For BaS (rock salt), the pressure is to be found at which the lattice thermal conductivity at 300 K equals 8.1 W/(m K) within 0.3 W/(m K). Runs are made with PET-OMAD-S in UPET. The available settings are restricted to 0, 1.5, 3 and 6 GPa.

The initial run is carried out at 0 GPa and gives 5.6 W/(m K). The first run was made at an extreme of the available settings, and the value obtained was too low. Only the settings on one side therefore remain, and 1.5 GPa is taken next. It gives 6.6 W/(m K).

From a straight line through the two latest points, the target is expected at about 3.8 GPa. A run at 3 GPa, the nearest possible setting, gives 8.2 W/(m K). With this result inside the tolerance, the search is complete after three runs.